This search asks which pressure gives TaRuN2 (P-6) a density of 11.64 g/cm³, within 0.01 g/cm³. The calculations are done with PBE in Quantum ESPRESSO 7.5. Runs can be done at 0, 1.5, 3 and 6 GPa, but not at any setting in between or beyond.

The search begins at 0 GPa, with a result of 11.58 g/cm³. So far the value is too low. Since pressure raises the density, the next setting to try is 1.5 GPa, which gives 11.64 g/cm³. This lies within the tolerance, and we stop here after two runs.